We seek the biaxial strain in the (001) plane at which MnZnCdS3 (Imm2) has a volume per atom of 20.84 Å³, to within 0.02 Å³, and we use PBEsol in GPAW to find it. The setting must come from the list -1.5, -0.75, 0, +0.75 and +1.5 %, as these are the only values at which a run is possible.

The first run, at 0 %, gives 21.08 Å³.

The value so far is too high. Since stretching a crystal usually gives it more volume, the next run moves to -1.5 %, which gives 20.85 Å³. Here the result reaches the target of 20.84 Å³ within the tolerance, and the search ends.